To determine which of 9 films with (100) faces that contain tin has a work function of 4.65 eV (tolerance 0.03 eV), successive PBEsol calculations were performed in GPAW 26.7.0, one candidate at a time.

Values of mean nearest-neighbour distance for each candidate, taken from earlier calculations, are listed below.

| candidate | crystal structure | film | mean nearest-neighbour distance (Å) |
|---|---|---|---|
| GaSn2Pb2(100) | P2/c | 18.3 Å | 2.901 |
| Ge3Sn3Te2O10(100) | – | 10 Å, Te at the surface | 2.047 |
| InAg3Sn2(100) | – | 7 Å, Sn at the surface | 2.877 |
| InCuAgSn(100) | Pmn2_1 | 6.2 Å | 2.614 |
| Cu3Sn(100) | Pmmn | 8.5 Å | 2.609 |
| Sn(100) | I4_1/amd | 17.5 Å | 2.987 |
| MnCu2Sn(100) | Ama2 | 8.5 Å | 2.606 |
| SrSnP(100) | P4/nmm | 8.6 Å | 2.623 |
| Cu2AuSn(100) | Ama2 | 8.7 Å | 2.623 |

In previous work on films with (100) faces that contain tin, crystals with a larger mean nearest-neighbour distance were found for the most part to have a smaller work function. This observation informed the order in which candidates were examined.

1. The initial candidate was Cu2AuSn(100), whose work function came out at 4.59 eV.
2. Since the value was too low, Cu3Sn(100) was calculated next, its mean nearest-neighbour distance of 2.609 Å being smaller. The result was 4.67 eV.

As the value lies within the tolerance, this is the crystal sought, found after two runs.